We have 9 crystals of three elements and want one whose density is 4.2 g/cm³, plus or minus 0.1 g/cm³. One candidate at a time, we calculate it with PBE in Quantum ESPRESSO. The mean atomic mass of every candidate is known in advance, so here it is.

| candidate | mean atomic mass (u) |
|---|---|
| SiGeC14 (Imm2) | 17 |
| SrCaO2 (P4/mmm) | 40 |
| AlIn2As3 (P-3m1) | 80 |
| Zr2TeN (P4/mmm) | 81 |
| PtIrO4 (Cmmm) | 75 |
| AlGa2N3 (Cmc2_1) | 35 |
| Ga4BiSb3 (P-4m2) | 107 |
| CaSnO3 (cubic perovskite) | 41 |
| Sb8TeSe3 (P3m1) | 112 |

Earlier results for crystals of three elements show that those with a higher mean atomic mass mostly have a higher density. That gives us a way to choose the next candidate.

The first candidate is Sb8TeSe3, which gives 6.2 g/cm³. The result is above the target, so we pick a crystal with a lower mean atomic mass, namely Zr2TeN at 81 u, and get 6.9 g/cm³. The rule of thumb doesn't hold for Zr2TeN: the result got further from the target, so other things matter besides the mean atomic mass. We're over the target, so the next candidate should have a lower mean atomic mass. SrCaO2 has 40 u, and it comes out at 4.2 g/cm³. This is close enough to the target of 4.2 g/cm³, so the search can stop with this crystal.